The task is to find the strain along a shortest lattice vector under uniaxial stress at which As2Te3 (single layer) has an ionisation energy of 4.66 eV, within 0.01 eV. The runs use PBEsol in the unnamed code. Only the following settings are available: -1.5, -0.75, 0, +0.75 and +1.5 %.

Run one is made at 0 % and gives 4.75 eV. That is too high, and one run alone does not show which way to go, so a second run is made at -0.75 %. It gives 4.70 eV. The straight line through the last two points meets the target near -1.35 %. Next, then, is -1.5 %, with 4.66 eV. That result is close enough to the target of 4.66 eV, and the search stops after three runs.